The task is to find the biaxial strain in the (001) plane at which MgAuSb (half-Heusler) has an in-plane stress of 1.56 GPa, to within 0.20 GPa. The calculations use TM in VASP. Keep in mind that runs exist only for -2, -1, +1 and +2 %, so the answer must be one of these settings.

At -2 %, the starting point, the result is -1.68 GPa. The value so far is too low. Since more stretching needs more tensile stress, the next setting to try is +1 %, which gives 0.73 GPa. From the last two runs, a linear estimate places the target at roughly +2.0 %. The next run is at +2 %, the closest available setting, and yields 1.49 GPa. This meets the target within the tolerance, and the search stops after three runs.

For reference, the runs described in this section are listed below in the order they were performed.

```json
[
  {"strain (%)": -2, "in-plane stress (GPa)": -1.68},
  {"strain (%)": 1, "in-plane stress (GPa)": 0.73},
  {"strain (%)": 2, "in-plane stress (GPa)": 1.49}
]
```